For GeO2 (rutile), the thickness of a film with (100) faces is sought at which the electron affinity equals 5.87 eV within 0.02 eV. All runs use PBE+D3(BJ) in Quantum ESPRESSO 7.5. The crystal structures had been relaxed with PBEsol before these calculations. Calculations are available only at the following settings: 4.4, 8.9, 13.3 and 17.7 Å.

Starting at 17.7 Å yields 6.32 eV. Too high a value at the very first setting, which lies at one end of the range, leaves settings on one side only. Of these, 8.9 Å is tried next and gives 6.11 eV. The last step went the right way but not far enough, so the next run goes further, to 4.4 Å. It gives 5.87 eV. That result meets the target of 5.87 eV within the tolerance, so no further runs are needed.